Task: find the pressure that gave RbI (rock salt) an effective hole mass of 0.78 mₑ, to within 0.02 mₑ. The calculations were done with PBEsol in FLEUR. Before these calculations, the crystal structures had been relaxed with r2SCAN. Runs could be carried out only at 0, 1.5, 3 and 4.5 GPa, so the search was restricted to these settings.

The first run, at 0 GPa, gave 1.14 mₑ. With the first run at the end of the available range and its result too high, every remaining candidate lay on one side. We took 1.5 GPa next and obtained 0.96 mₑ. From the last two runs, a linear estimate put the target at about 3.0 GPa. The nearest setting we could use was 3 GPa. It gave 0.86 mₑ. Treating the last two results as lying on a straight line gave an estimate of about 4.2 GPa, so the next run was made at 4.5 GPa, yielding 0.79 mₑ. With 0.79 mₑ at 4.5 GPa, the target of 0.78 mₑ was met after four runs.